The question here is which strain along [001] under uniaxial stress brings the transverse strain of Mn2AlCo (F-43m) to -0.17 % within 0.04 %, and we address it with HSE06 in VASP. Because the runs could be performed only at -1, -0.5, +0.5 and +1 %, the search for the wanted value is restricted to these settings.

At -1 %, the initial run gives 0.36 %. The value so far was too high. Because a crystal that is stretched in one direction usually shrinks across it, the next run used -0.5 %, which gave 0.18 %.

A straight line through the last two runs reaches the target at about +0.47 %. The nearest available setting is +0.5 %, which gives -0.19 %. This meets the target of -0.17 % within the tolerance, and the search stops.